## Which of the crystals of space group R3m has the wanted band gap

The target is a band gap of 1.44 eV, within 0.06 eV. There are 8 crystals of space group R3m to choose from. Each is calculated in turn with LDA in SIESTA. The formation energy of every candidate is known from earlier calculations. We list them below.

```
candidate	formation energy (eV/atom)
Sc2Ga2InN5	-1.265
ScAlIn2N4	-1.104
NbBiCl	-0.687
GeBiSbS4	-0.444
LiInNCl	-1.062
CaSnO3	-2.416
GaInSbN	-0.265
Mg2BiBr	-0.577
```

For crystals of space group R3m, earlier results link the formation energy and the band gap. A higher formation energy mostly means a smaller band gap. The choice of candidates follows this rule.

1. We start with LiInNCl, which gives 1.31 eV.
2. The value falls short of the target. ScAlIn2N4, whose formation energy is lower at -1.104 eV/atom, is calculated next. It gives 1.47 eV.

This is the crystal we were looking for. No more candidates are needed.